The minimum direct gap of 8 crystals that contain tin is calculated one candidate at a time, with LDA in GPAW 26.7.0, until one reaches 0.717 eV within 0.030 eV. The structures used here were relaxed with r2SCAN+D3(BJ) in advance.

The following table gives the known mean atomic mass of each candidate.

| candidate | mean atomic mass (u) |
|---|---|
| Pt2SnSe4S2 (C2) | 98.8 |
| SnBr2F2 (Cmmm) | 63.3 |
| SnSeS (P2/m) | 76.6 |
| SnF4 (C2/c) | 38.9 |
| Sn2Se3S (P2/m) | 84.4 |
| ZrSn3S8 (P2/m) | 58.7 |
| ZnSn7O8 (Pmm2) | 64.0 |
| SnSeS (Cm) | 76.6 |

Earlier results for crystals that contain tin show that a higher mean atomic mass mostly goes with a smaller minimum direct gap. This guides the choice of candidates. The search starts with SnBr2F2, which gives 1.112 eV. The value lies above the target, so SnSeS (P2/m) is chosen for its higher mean atomic mass, 76.6 u. It yields 0.862 eV. The last two results, joined by a straight line, suggest a mean atomic mass of about 84.3 u. The nearest candidate still available is Sn2Se3S at 84.4 u. It gives 0.741 eV. The result is within the tolerance. This crystal is the one sought, found after three runs.